**Choice of a crystal among crystals of three elements by formation energy**

Of 10 crystals of three elements, one is sought whose formation energy comes to -0.88 eV/atom, within 0.08 eV/atom. Each candidate is calculated in turn with LDA in VASP 6.6.1.

The table gives the mean nearest-neighbour distance of the candidates, known from earlier calculations.

```
candidate          mean nearest-neighbour distance (Å)
PbBi2Te4 (I-4m2)                                 3.094
In3CoNi2 (Cmmm)                                  2.546
HfTiSi4 (C2/m)                                   2.492
Hf3CN2 (P-3m1)                                   2.238
Ti2SiN (P6_3/mmc)                                2.197
HfTiO4 (I4_1md)                                  1.951
Al2Cu3Ag3 (Pmm2)                                 2.609
YAlN2 (P3m1)                                     1.964
Y2CF (R-3m)                                      2.439
Mg3Zn5O8 (Pm)                                    1.949
```

The search is guided by a trend seen in earlier results for crystals of three elements: where the mean nearest-neighbour distance is larger, the formation energy is mostly higher as well.

Starting with In3CoNi2, the result is -0.17 eV/atom.

This is too high, so the next candidate has a smaller mean nearest-neighbour distance: Hf3CN2, at 2.238 Å. It gives -1.86 eV/atom.

A straight line through the two latest results gives about 2.417 Å for the mean nearest-neighbour distance. The nearest candidate left, Y2CF at 2.439 Å, gives -1.73 eV/atom.

The result is too low. A crystal with a larger mean nearest-neighbour distance follows, HfTiSi4 at 2.492 Å, and gives -0.66 eV/atom.

No untried candidate has a mean nearest-neighbour distance between 2.439 Å and 2.492 Å, the range in which the results and the search rule place the wanted crystal. The search therefore stops without a find. Of the crystals computed, HfTiSi4 came closest, at -0.66 eV/atom.